The following question is considered: which of 12 crystals that contain palladium has a net spin moment per atom of 0.54 μB, within 0.03 μB? The net spin moment per atom is obtained with PBEsol in Quantum ESPRESSO, one candidate after another. From earlier calculations, the density of states near the Fermi level is known for each of the candidates. The table below gives these values.

| candidate | DOS within 0.2 eV of the Fermi level (states/eV per atom) |
|---|---|
| Fe2PdRu (Pmmm) | 1.1 |
| Mn3AuPd2 (Cmmm) | 0.6 |
| FeCoNiPd (Pmmm) | 0.7 |
| Co3Pd3Pt2 (P4mm) | 1.0 |
| Co3Pd2 (R-3m) | 0.9 |
| MnNiPdPt (Pmmm) | 0.9 |
| Ni2Pd (P-6m2) | 2.0 |
| MnFeNi5Pd (Pmm2) | 0.7 |
| MnFeNi5Pd (P4/mmm) | 0.7 |
| Co3Pd (P-6m2) | 1.0 |
| FeCoPd (P3m1) | 1.2 |
| CoPd (Pmmn) | 1.1 |

Earlier results for crystals that contain palladium show that those with a higher density of states near the Fermi level mostly have a smaller net spin moment per atom. This is used to guide the choice of candidates.

For the first candidate, FeCoNiPd, the calculation gives 1.41 μB. The value is too high. The next candidate is therefore FeCoPd, whose density of states near the Fermi level is higher, at 1.2 states/eV per atom, and for which 1.59 μB is obtained. For FeCoPd, the result departs from the target instead of approaching it. The density of states near the Fermi level therefore cannot be the sole guide, and the search goes on. A crystal with a higher density of states near the Fermi level is needed because the last value is too high. The choice falls on Ni2Pd (density of states near the Fermi level 2.0 states/eV per atom), which gives 0.56 μB. The target of 0.54 μB is met within the tolerance, and the search among the crystals ends here.